The goal is the strain along [010] under uniaxial stress that brings the density of Zr2V3W4Mo (Cmm2) to 11.982 g/cm³, within 0.010 g/cm³. We calculate with r2SCAN in VASP 6.6.1. A run is possible at 0, +1, +2 and +3 %, and at no setting in between or beyond.

At 0 %, the first calculation yields 12.051 g/cm³.
The current value is too high, and stretching a crystal usually lowers its density. The search therefore continues with +2 %, where it finds 11.956 g/cm³.
A straight line through the last two runs reaches the target at about +1.5 %. The nearest available setting is +1 %, which gives 12.006 g/cm³.
Between +1 % and +2 % the result passes the target of 11.982 g/cm³, but both values stay outside the tolerance and no further setting is available. The best result is 12.006 g/cm³, at +1 %. A straight line through the two results reaches the target at about +1.5 %.

The table below lists every run described above, in the order we made them.

```
strain (%)  density (g/cm³)
0                    12.051
2                    11.956
1                    12.006
```